## Finding the share of Si replaced by Ge that sets the lattice parameter c of Si (I4/mmm)

The lattice parameter c of Si (I4/mmm) should come to 3.86 Å, give or take 0.01 Å. We vary the share of Si replaced by Ge and compute the lattice parameter c with r2SCAN in VASP 6.6.1. Calculations exist for 0, 37.5, 62.5, 87.5 and 100 % and for no other settings.

The first run, at 87.5 %, gives 3.99 Å.

The value is too high, but the direction is not yet known. A second run at 37.5 % gives 3.90 Å.

A linear estimate from the last two runs points to about 15 %. We run the nearest setting, 0 %, and get 3.84 Å.

No setting meets the target. 0 % and 37.5 % are neighbours, and the target of 3.86 Å lies between their results. Neither is within the tolerance. The closest is 0 %, with 3.84 Å. A straight line between the two reaches 3.86 Å at about 12 %.